This search looked among 11 films with (311) faces for one with a surface energy of 0.8 J/m², within 0.1 J/m², calculating one candidate after another with EAM in LAMMPS 22 Jul 2025. The table below lists the mean nearest-neighbour distance of each candidate, taken from earlier calculations.

```
candidate   crystal structure    film  mean nearest-neighbour distance (Å)
Au(311)                   fcc  11.1 Å                               2.7390
Al(311)                   fcc   8.5 Å                               2.8359
Mg(311)                   fcc   6.8 Å                               3.1396
Nb(311)                   bcc   5.5 Å                               2.4765
Ru(311)                   fcc   9.2 Å                               2.6847
Ag(311)                   fcc  12.2 Å                               2.8529
W(311)                    bcc  13.9 Å                               2.6852
Cu(311)                   fcc   9.7 Å                               2.5132
CuAu3(311)         Cu3Au type   6.0 Å                               2.6310
FeNi3(311)         Cu3Au type   4.2 Å                               2.4026
Ni(311)                   fcc  11.5 Å                               2.4527
```

The choice was guided by earlier results for films with (311) faces, in which a larger mean nearest-neighbour distance mostly went with a lower surface energy. The calculation for Cu(311), taken first, gave 1.4 J/m². Being too high, the result pointed to a larger mean nearest-neighbour distance. Ru(311) (2.6847 Å) was calculated next and gave 3.0 J/m². Against the rule of thumb, Ru(311) took the result further from the target. The mean nearest-neighbour distance was clearly not the only factor, and the search continued. Since the value exceeded the target, Mg(311), with its larger mean nearest-neighbour distance of 3.1396 Å, was taken next, giving 0.4 J/m². The result was too low. Next came Al(311), with a smaller mean nearest-neighbour distance of 2.8359 Å, which gave 1.0 J/m². Drawing a straight line through the last two results gave a mean nearest-neighbour distance of about 2.9371 Å. Ag(311), at 2.8529 Å, was closest among those left and gave 0.8 J/m². This one fell within the tolerance and was taken as the result of the search for 0.8 J/m².